At what biaxial strain in the (100) plane does the maximum zone-centre phonon frequency without LO shift of TiPd (Pmma) equal 248 cm⁻¹ to within 1 cm⁻¹? This is determined by r2SCAN calculations in the unnamed plane-wave code. Calculations are available only at the following settings: -1.2, 0, +1.2 and +2.4 %.

The search begins at 0 %, where the value obtained is 244 cm⁻¹.

The value falls short of the target, and the direction of the dependence is not yet known. A second run at -1.2 % gives 247 cm⁻¹. With this result the target of 248 cm⁻¹ is reached within the tolerance, and the search stops.